### Finding the pressure that gives ScAlBi2O6 (P4/mmm) a target band gap

The task is to find the pressure at which the band gap of ScAlBi2O6 (P4/mmm) reaches 0.88 eV, within 0.01 eV. Each run is a PBE calculation in GPAW 26.7.0. The set of permitted settings is limited to 0, 2, 4 and 6 GPa.

The initial run is made at 0 GPa and gives 0.84 eV.

With the first run at an end of the range and its value too low, only one direction is left to explore. The workflow continues with 4 GPa: 0.93 eV.

The last two runs define a straight line that meets the target at about 1.8 GPa. The nearest possible setting, 2 GPa, yields 0.88 eV.

That lies within the tolerance, which ends the search.

Each run mentioned so far is listed below, ordered by the time it was made.

| pressure (GPa) | band gap (eV) |
|---|---|
| 0 | 0.84 |
| 4 | 0.93 |
| 2 | 0.88 |